Tuning of the lattice parameter a of HfMn3Fe3Ge6 (P2) by share of Ge replaced by Si

The share of Ge replaced by Si at which the lattice parameter a of HfMn3Fe3Ge6 (P2) reaches 4.9708 Å within 0.0080 Å is sought. It is determined by PET-OMat-S calculations with UPET. Only 0, 16.7, 66.7, 83.3 and 100 % are supported as settings for new runs.

At 100 %, a value of 4.9140 Å is obtained.

The opening run at the outermost setting gave too low a value. The search was accordingly continued on the only side left, with 66.7 %, for which 4.9660 Å was obtained. With this, 4.9708 Å is matched within the tolerance after two runs, and the search is closed.